Target: a band gap of 1.00 eV, within 0.03 eV, among 10 crystals that contain mercury. Each candidate is calculated with r2SCAN+SOC in the unnamed plane-wave code, one after the other. For each candidate, the formation energy is already known from earlier calculations:

```
candidate   structure  formation energy (eV/atom)
Li2HgBi         F-43m                      -0.252
HgPb2Te2Se      P-3m1                      -0.321
ZnHgS2         P6_3mc                      -0.591
ZnHg2Te3           C2                      -0.258
HgGeTeS        P4/mmm                       0.010
BeCdHgSe3        P3m1                      -0.548
MgHgTe2         I-42d                      -0.626
Ta2HgMo       Heusler                       0.243
Hg4SeS3          P3m1                      -0.254
HgZnTe2        P6_3mc                      -0.370
```

Earlier results for crystals that contain mercury show that those with a higher formation energy mostly have a smaller band gap. The search uses this to choose the next candidate. The first candidate is HgGeTeS, with a band gap of 0.00 eV. The result lies below the target. Next is MgHgTe2, whose formation energy of -0.626 eV/atom is lower, and the calculation gives 1.01 eV. The value meets the target 1.00 eV within the tolerance, so this crystal is the result of the search.